Among 11 crystals that contain titanium, a crystal with a maximum zone-centre phonon frequency without LO shift of 612.25 cm⁻¹, within 20.00 cm⁻¹, was sought by calculating the maximum zone-centre phonon frequency without LO shift of one candidate after another with PBEsol in the unnamed code.

The mean nearest-neighbour distance of each candidate is known from earlier calculations and is listed in the following table.

| candidate | mean nearest-neighbour distance (Å) |
|---|---|
| Zr2HfTiO8 (I-42m) | 1.98 |
| Ti2InGe (P6_3/mmc) | 2.60 |
| MgTi4InC2 (P-6m2) | 2.34 |
| Ti3Al2WC2 (P3m1) | 2.27 |
| Ti3MoSi2 (Fmm2) | 2.54 |
| Ti2InCu (I4/mmm) | 2.79 |
| Ti2SiN (P6_3/mmc) | 2.21 |
| TiVSiGe (Cmm2) | 2.50 |
| Ti2Ni (P-3m1) | 2.57 |
| HfTi2MoN4 (P4mm) | 2.09 |
| Ti2NbSi4Ge2 (C222) | 2.56 |

The choice was guided by earlier results for crystals that contain titanium, in which a larger mean nearest-neighbour distance usually accompanied a lower maximum zone-centre phonon frequency without LO shift. For Zr2HfTiO8, the first crystal calculated, the maximum zone-centre phonon frequency without LO shift is 733.36 cm⁻¹. Too high a value calls for a larger mean nearest-neighbour distance, so Ti2SiN, with 2.21 Å, follows and gives 604.60 cm⁻¹. Its result meets the target of 612.25 cm⁻¹ within the tolerance, which identifies it as the crystal sought.